Question: which biaxial strain in the (11-20) plane gives ZrFe6Ge6 (P6/mmm) an in-plane stress of 6.3 GPa, within 0.7 GPa? It is answered by runs with MACE-MPA-0 in MACE. At settings other than -2.4, -1.2, +1.2 and +2.4 %, no runs are possible.

Starting at -1.2 %, the result is -3.7 GPa. Next step: +2.4 %, chosen because the value is too low and more stretching needs more tensile stress. This run gives 6.2 GPa. This is within the tolerance, so the search ends here.